Data on TaNb2VO10 (Pm): band gap versus biaxial strain in the (001) plane

The aim here is to find the biaxial strain in the (001) plane at which the band gap of TaNb2VO10 (Pm) reaches 2.603 eV within 0.010 eV, using HSEsol calculations in VASP. The geometries were taken from an earlier relaxation with PBE. Runs are available at -1.5, -0.75, 0, +0.75 and +1.5 % and at no other settings, which means the setting in question can only be one of these.

A first calculation at −1.5 % yields 2.834 eV. The first run sat at one end of the available settings, and its value came out too high. That left settings on one side only, so the search moved to 0 %, which gave 2.712 eV. A straight line through the last two runs reaches the target at about +1.34 %, so the nearest available setting, +1.5 %, is taken next and gives 2.597 eV. That is close enough to 2.603 eV to fall within the tolerance, and no further runs were needed.